The task is to find which of 10 crystals that contain chromium has a maximum atomic spin moment of 1.375 μB, within 0.050 μB. The maximum atomic spin moment is calculated for one candidate at a time with PBEsol in the unnamed plane-wave code. Values of density of states near the Fermi level for each candidate, from earlier calculations, are listed below.

```
candidate         DOS within 0.2 eV of the Fermi level (states/eV per atom)
YCrAsS (P4/nmm)                                                        0.26
ZrCrN2 (P-3m1)                                                         0.37
CrAu7 (Fm-3m)                                                          0.32
Y2CrCoO6 (P-6m2)                                                       0.63
LaCrBiO (P4/nmm)                                                       0.53
CrMoC2 (P4/mmm)                                                        0.64
TaCrC2 (P4/mmm)                                                        0.62
Sr2CrO4 (I4/mmm)                                                       0.37
MnCrO4 (Cmmm)                                                          0.35
TiCrCN (R3m)                                                           0.76
```

In earlier results for crystals that contain chromium, density of states near the Fermi level and maximum atomic spin moment mostly change in opposite directions. Candidates are chosen accordingly.

Starting with CrMoC2, the result is 1.532 μB. Since the value is above the target, TiCrCN is chosen next for its higher density of states near the Fermi level of 0.76 states/eV per atom. It yields 1.355 μB. With this result the target of 1.375 μB is met. This is the crystal sought.